### Dependence of the lattice parameter a of CeO2 (fluorite) on pressure

Calculations with rev-vdW-DF2, carried out in CP2K 2026.2, are used to find the pressure that brings the lattice parameter a of CeO2 (fluorite) to 5.406 Å, within 0.003 Å. Runs exist for 0, 2, 4 and 6 GPa only.

At 4 GPa, the starting point, the result is 5.423 Å. It is known that pressure usually shortens the lattice parameters. With the current value too high, the next run uses 6 GPa and yields 5.405 Å.

Here the result is close enough to 5.406 Å to fall within the tolerance, which ends the search. Interpolation between the runs places an exact 5.406 Å at roughly 5.89 GPa.